# Tuning the density of CoNiB (Ima2) by biaxial strain in the (001) plane

I need the biaxial strain in the (001) plane at which CoNiB (Ima2) has a density of 8.55 g/cm³, with a tolerance of 0.01 g/cm³. To find it I ran PBEsol calculations in VASP at several settings. Runs are available only at -1.6, -0.8, 0, +0.8 and +1.6 %.

Starting point: 0 %, with a result of 8.48 g/cm³.

The value so far is too low. Since stretching a crystal usually lowers its density, I moved to −0.8 %, which gave 8.55 g/cm³.

This value is acceptable, and I stopped the search.